Target band gap for H9C14NO (P2_1/c): a scan over pressure

We seek the pressure for which the band gap of H9C14NO (P2_1/c) equals 0.747 eV within 0.030 eV. The calculations are done with HSE06+D3(BJ) using VASP 6.6.1. The geometries used here come from an earlier relaxation with r2SCAN+D3(BJ). Runs were possible only at the settings 0, 1.5, 3, 4.5 and 6 GPa.

We begin at 1.5 GPa. The result is 0.919 eV. The value is too high. A single run cannot show the trend, so we also run at 4.5 GPa. That gives 0.651 eV.

Fitting a straight line to the last two runs points to about 3.4 GPa. We take 3 GPa as the nearest option. The result is 0.766 eV. This is close enough to the target value of 0.747 eV. The search therefore ends.